Using PET-OMat-S in UPET 0.3.1, we look for a crystal with a bulk modulus of 98.3 GPa, within 6.0 GPa, among 11 crystals that contain scandium. The candidates are calculated one by one.

For each candidate, the formation energy is known from earlier calculations, as shown in the table.

```
candidate,formation energy (eV/atom)
ScTaGa2 (Pmn2_1),-0.352
Sc2InN3 (Immm),-1.192
Li6ScPb (R-3m),-0.036
Sc3InB (Pm-3m),-0.394
LiScS2 (R-3m),-1.783
Sc6TlSnB2 (Fm-3m),-0.490
Sc4InN5 (I4/m),-1.503
Sc3InC (Pm-3m),-0.696
Sc7InN8 (C2/m),-1.681
ScAlSb2 (P3m1),-0.248
LiScC2 (P4/nmm),-0.345
```

For crystals that contain scandium, a higher formation energy mostly goes with a lower bulk modulus, according to earlier results. This helps us decide which candidate to try.

We start with Sc4InN5. Its bulk modulus is 183.5 GPa. The value is too high, so we choose Sc6TlSnB2, which has a higher formation energy of -0.490 eV/atom. The calculation gives 83.7 GPa. Drawing a straight line through the last two points, we expect the target at a formation energy of about -0.638 eV/atom. We pick Sc3InC, whose formation energy of -0.696 eV/atom is nearest, and get 95.1 GPa. That is close enough to the target of 98.3 GPa, so the search ends with this crystal after three runs.